Which of 10 crystals that contain indium reaches a band gap of 3.513 eV? A deviation of up to 0.100 eV is accepted. The candidates are calculated one after the other, using LAK in VASP. Structures were not relaxed in this step. They had been relaxed beforehand with PBEsol. The mean atomic mass is available for all candidates. The table shows it.

\begin{tabular}{lr}
\hline
candidate & mean atomic mass (u) \\
\hline
InPd5As (P4/mmm) & 103.12 \\
MgGaInO4 (R3m) & 38.98 \\
InSb (zinc blende) & 118.29 \\
Al2InN3 (C2/m) & 35.13 \\
InFeMo (I4mm) & 88.87 \\
ScInO3 (R3c) & 41.55 \\
LaIn2SbO6 (P-3m1) & 58.63 \\
YGaIn2N4 (P3m1) & 55.54 \\
In2Ag3Au2Pd3 (Pm) & 126.65 \\
In2SbP (R3m) & 95.59 \\
\hline
\end{tabular}

The choice of candidates relies on earlier results for crystals that contain indium. There, the band gap mostly falls as the mean atomic mass rises. Those with a higher mean atomic mass mostly have a smaller band gap.

First, LaIn2SbO6 is tried. Its band gap is 1.065 eV.

Too low. The next pick is Al2InN3, whose mean atomic mass is lower, at 35.13 u. It gives 3.561 eV.

This is the crystal looked for. The search concludes.